### Searching films that contain lutetium for a wanted band gap

This entry follows a search through 10 films that contain lutetium for a band gap of 2.288 eV, within 0.090 eV. Each candidate is calculated in turn with PBEsol, using GPAW.

Earlier calculations give the mean nearest-neighbour distance of each candidate, listed below.

| candidate | crystal structure | film | mean nearest-neighbour distance (Å) |
|---|---|---|---|
| LuAuSn(110) | half-Heusler | 4.6 Å | 2.7501 |
| Li2LuBiS4(010) | C2/m | 5.8 Å | 2.5508 |
| LuY(10-10) | R-3m | 4.0 Å | 3.2801 |
| LuIn3(111) | Cu3Au type | 5.2 Å | 3.0115 |
| Lu2Si2O7(110) | C2/m | 10.6 Å | 1.7368 |
| LuYO3(11-20) | P6_3/mmc | 5.5 Å | 2.1225 |
| Lu2InPd2(100) | P4/mbm | 11.3 Å | 2.7954 |
| LuGa3(111) | Cu3Au type | 7.2 Å | 2.8565 |
| LaLuInPd2(100) | – | 8 Å, La at the surface | 2.8172 |
| Lu2S3(0001) | R-3c | 9.0 Å | 2.6036 |

Since earlier results for films that contain lutetium show a larger mean nearest-neighbour distance mostly going with a smaller band gap, the search follows that pattern when choosing candidates.

First up is LuAuSn(110). Its band gap comes out at 0.241 eV. Too low. We move to a smaller mean nearest-neighbour distance and try LuYO3(11-20) (2.1225 Å), which gives 2.290 eV. That matches the target of 2.288 eV, so the search ends here.